The search looks among 11 crystals that contain tin for one with a band gap of 1.08 eV, to within 0.10 eV. Candidates are calculated one after the other with PW91 in GPAW. Structural relaxation was done beforehand with PBEsol, a different method from that of the calculations themselves. The candidates and their known mean atomic mass are as follows:

```
candidate          structure  mean atomic mass (u)
FeSn                  P6/mmm                    87
Sr2TiSnO6               I4/m                    44
Ba2SrSn3O9              Cmmm                    57
Si7SnC8                 P3m1                    26
SrSnO3      cubic perovskite                    51
GeSn3O8                P-4m2                    46
PtSn               NiAs type                   157
GeSn2C                  P3m1                    81
Ni3Cu3Sn2               Amm2                    76
HfSnSe2S2                 C2                    87
SnSiO4                  P2_1                    35
```

Earlier results for crystals that contain tin show that those with a higher mean atomic mass mostly have a smaller band gap. This guides the choice of the next candidate.

The calculation for PtSn, the first candidate, gives 0.00 eV. The value falls short of the target. Next is FeSn, which has a lower mean atomic mass (87 u), and it gives 0.00 eV. To bring the value up, a crystal with a lower mean atomic mass is chosen: SrSnO3, at 51 u. It gives 1.43 eV. On a straight line through the two latest results, the target corresponds to a mean atomic mass near 60 u. Next is Ba2SrSn3O9, the closest of those left at 57 u. It gives 1.01 eV. This crystal is the one that was looked for, so the search ends after four runs.